The question is at which biaxial strain in the (0001) plane the mean nearest-neighbour distance of YSc2In2N5 (R-3m) reaches 2.301 Å, within 0.001 Å. I answered it with PBEsol calculations in VASP 6.6.1. I can only run it at -0.8, 0, +0.8 and +1.6 %.

The first run, at 0 %, gives 2.292 Å.

Right now the value is too low. Since stretching a crystal usually moves its atoms apart, I moved to +0.8 %. The value there is 2.302 Å.

This is close enough to 2.301 Å. The search ends after two runs.

An interpolation between the runs places exactly 2.301 Å near +0.720 %.